The question is which pressure gives TiAl2Ag (P4/mmm) a volume per atom of 16.038 Å³, within 0.050 Å³. It is answered by calculations with SevenNet-0, carried out in SevenNet. Calculations are available only at the following settings: 0, 1.5, 3, 4.5 and 6 GPa.

At 1.5 GPa, the first run yields 16.318 Å³.

It is known that pressure lowers the volume per atom. With the current value too high, the next run therefore uses 4.5 GPa and returns 15.824 Å³.

A straight line through the last two runs reaches the target at about 3.2 GPa. The nearest available setting is 3 GPa, which gives 16.054 Å³.

This is within the tolerance, and the search ends after three runs.